Which pressure brings the mean nearest-neighbour distance of Nb2AlC (P6_3/mmc) to 2.3449 Å, within 0.0020 Å? Calculations with r2SCAN in the unnamed code can answer this. Please keep in mind that only 0, 3, 6 and 12 GPa can be computed. Intermediate settings are not accessible.

At 0 GPa, the calculation gives 2.3551 Å. Because pressure usually brings the atoms closer together, and the current value is too high, the appropriate next step is 6 GPa. The run there gives 2.3346 Å.

Drawing a straight line through the two most recent points puts the target near 3.0 GPa, so the next run is at 3 GPa, the closest setting available, and it yields 2.3445 Å. That is close enough to the target of 2.3449 Å, and the search concludes after three runs.